We searched for the biaxial strain in the (10-10) plane that brings the volume per atom of WC (WC type) to 10.61 Å³ within 0.02 Å³, using PBEsol in the unnamed code. No setting other than 0, +0.75, +1.5 and +2.25 % can be run.

A first calculation at +1.5 % yields 10.51 Å³. The value so far is too low. Since stretching a crystal usually gives it more volume, the next setting is +2.25 %, which gives 10.62 Å³. That is within tolerance, so no further run is needed. The search took two runs.